Which of 10 crystals that contain tantalum has a shear modulus of 56.43 GPa, within 0.30 GPa? The shear modulus is calculated with rVV10 in the unnamed code, one candidate at a time. Values of mean nearest-neighbour distance for the candidates, taken from earlier calculations:

```
candidate,structure,mean nearest-neighbour distance (Å)
Ta5Te2,I4/mmm,2.91
TaWS4,P-6m2,2.47
Hf3TaSe6S2,P2/m,2.62
TaNb3S8,P-3m1,2.50
TaNbS4,P-6m2,2.50
TaWTe4,P-6m2,2.80
Ta3NbS8,P-3m1,2.50
TaNbS4,P-3m1,2.50
TaWSe4,P-3m1,2.60
Ta2O5,C2/m,1.93
```

Among crystals that contain tantalum, those with a larger mean nearest-neighbour distance have mostly had a lower shear modulus in earlier results, and the choice of candidates follows this.

The search starts with TaNb3S8, whose shear modulus comes out as 29.62 GPa. Too low. Next is Ta2O5, whose mean nearest-neighbour distance is smaller at 1.93 Å, giving 56.41 GPa. The result is within the tolerance, and this crystal is the one sought.